### Determination of the share of O replaced by S at which Zr2HfTiO8 (C222) attains a target volume per atom

The question addressed was at which share of O replaced by S the volume per atom of Zr2HfTiO8 (C222) attains 16.297 Å³, within 0.500 Å³. It was answered by HSE06 calculations performed with VASP. For this search, computations are limited to the settings 0, 25, 50, 75 and 100 %.

The first run, at 100 %, gave 23.030 Å³. A value above the target was obtained in the first run, which used a setting at one end of the range. The search is therefore continued on the one remaining side, with 75 %. The result is 22.157 Å³. The previous change proved too small. Proceeding in the same direction, a run at 50 % was carried out and yielded 18.098 Å³. Although the change was in the right direction, it was insufficient. A run at 25 %, further on, yielded 16.573 Å³. The target of 16.297 Å³ is thus met within the tolerance, and the search is ended after four runs.